### A search among crystals that contain iron for a crystal with a given maximum zone-centre phonon frequency without LO shift

Among 10 crystals that contain iron, we seek one whose maximum zone-centre phonon frequency without LO shift equals 511 cm⁻¹ within 60 cm⁻¹. The maximum zone-centre phonon frequency without LO shift is computed with PBE in SIESTA, for a single candidate per run.

We begin from values obtained in earlier calculations. The volume per atom of each candidate is shown below.

```
candidate     structure  volume per atom (Å³)
FeNiPdPt           Pmmm                 13.69
FeNi             P4/mmm                 11.28
MgFeF4             Cmmm                 12.15
FeSi              P2_13                 11.12
FePt             P4/mmm                 14.12
FeNi2Sn3           Cmmm                 17.68
Mg2FeH6           Fm-3m                  7.30
CaMgFeH6          F-43m                  8.50
FeSiAs     half-Heusler                 14.57
FeCoNiPt           Pmmm                 12.53
```

Previous results for crystals that contain iron suggest a rule we can use here: a larger volume per atom mostly comes with a lower maximum zone-centre phonon frequency without LO shift. We pick candidates accordingly. The first candidate is FePt. Its maximum zone-centre phonon frequency without LO shift comes out as 236 cm⁻¹. The value falls short of the target. A candidate with a smaller volume per atom is FeCoNiPt (12.53 Å³), and its result is 239 cm⁻¹. Since we are below the target, we move to a smaller volume per atom. FeNi, at 11.28 Å³, gives 319 cm⁻¹. Linear estimate from the last two points: a volume per atom of about 8.28 Å³. The closest remaining candidate is CaMgFeH6, at 8.50 Å³, and it yields 1796 cm⁻¹. A straight line through the last two results puts the target at a volume per atom of about 10.92 Å³. Of the remaining candidates, FeSi (11.12 Å³) comes nearest. It gives 472 cm⁻¹. That meets the target of 511 cm⁻¹, so the search stops with this crystal.